The minimum optical phonon frequency of CS2 (rutile) is to be brought to 89.6 cm⁻¹, within 3.0 cm⁻¹. The required pressure is found by runs with HSE06+D3, done in VASP 6.6.1. Available settings: 0, 2, 4 and 6 GPa. No other settings can be run.

A first run at 0 GPa gives 37.1 cm⁻¹. Too low a value was returned by the first run. That run had been made at an extreme setting. For this reason the remaining candidates all lie on one side, and 4 GPa is taken next. The result is 79.9 cm⁻¹. The last change helped, but not enough. So the search goes further, to 6 GPa. There, 91.3 cm⁻¹ is found. The result is close enough to 89.6 cm⁻¹, and the search is complete. If the runs are interpolated, 89.6 cm⁻¹ is reached at about 5.70 GPa.